Picking a candidate from crystals that contain cobalt by density

The question is which of 10 crystals that contain cobalt has a density of 6.366 g/cm³, within 0.200 g/cm³. We calculate the density one candidate at a time with PBE in VASP.

We already have the mean atomic mass for all candidates, as shown in the table.

```
candidate             mean atomic mass (u)
VCoSi2 (Pmmm)                           42
CdCoO3 (R-3)                            44
Fe2CoPt (Cmmm)                          91
Al5Co2 (P6_3/mmc)                       36
InCoAu2Sb (P3m1)                       138
Gd2Al4Ga4Co (P4/mmm)                    69
Co3Pd (Cu3Au type)                      71
Sr2Cd5Co5 (P-6m2)                       86
CoNi2Cu4Ir (Pc)                         78
Co2Cu4PdPt (P4mm)                       84
```

The choice is guided by earlier results for crystals that contain cobalt, where a higher mean atomic mass usually came with a higher density.

Starting with Co2Cu4PdPt, we get a density of 10.986 g/cm³. The result is above target, so a lower mean atomic mass is called for. Al5Co2 has 36 u and comes out at 4.339 g/cm³. Linear estimate from the last two results: a mean atomic mass of about 51 u. Among the candidates left, CdCoO3 is closest (44 u) and gives 6.449 g/cm³. So this is the one, and the search ends here.